### Looking through crystals of space group P-6 to match a required band gap

This search looked for a crystal among 8 crystals of space group P-6 with a band gap of 0.962 eV, within 0.100 eV. The band gap was computed one candidate at a time, with HSE03 in VASP. Before these calculations, all structures had been relaxed with PBEsol.

For all candidates, the mean atomic mass was already available, as shown in the table.

\begin{tabular}{lr}
\hline
candidate & mean atomic mass (u) \\
\hline
Ti3Si3N8 & 24.28 \\
Ba3Na3BiP2 & 83.54 \\
Ba3Na3Bi2P & 103.32 \\
Zr3Si3N8 & 33.57 \\
Si3Ge3N8 & 29.59 \\
Si3C3N8 & 16.60 \\
Na2Sr2CS & 44.22 \\
Hf3Si3N8 & 52.27 \\
\hline
\end{tabular}

Among crystals of space group P-6, a higher mean atomic mass had mostly come with a smaller band gap in earlier results, so this trend was followed when picking candidates. First, Si3Ge3N8 was calculated, giving a band gap of 4.551 eV. Since the result was above the target, I moved to a higher mean atomic mass and took Ba3Na3Bi2P (103.32 u). This gave 0.964 eV. This was the crystal that was being looked for, so the search ended.